To find the strain along [010] under uniaxial stress giving TaNb7N8 (Pmm2) a volume per atom of 10.97 Å³ (tolerance 0.02 Å³), a series of r2SCAN calculations was carried out in VASP 6.6.1. The settings open to calculation are limited to 0, +1.5, +3 and +4.5 %.

The first run, at 0 %, gives 10.66 Å³.

At this stage the result is too low. It is known that stretching a crystal usually gives it more volume, so the search moved to +1.5 %, which gave 10.75 Å³.

A straight line through the last two runs reaches the target at about +5.2 %. The nearest available setting is +4.5 %, which gives 10.97 Å³.

As this is within the tolerance around the target, the search ends.